Finding the biaxial strain in the (001) plane at which RbAuSe (Cmcm) reaches the wanted in-plane stress

Using PBEsol in Quantum ESPRESSO, we search for the biaxial strain in the (001) plane at which the in-plane stress of RbAuSe (Cmcm) equals -0.68 GPa within 0.06 GPa. The available settings are limited to -2, -1, +1 and +2 %.

Starting at +2 % gives 0.48 GPa. It is known that more stretching needs more tensile stress. With the value too high, the next setting is -1 %, and it gives -0.32 GPa. The last two runs, joined by a straight line, point to about -2.4 %. The nearest setting available is -2 %, which gives -0.67 GPa. This is within tolerance of the target, so the search ends.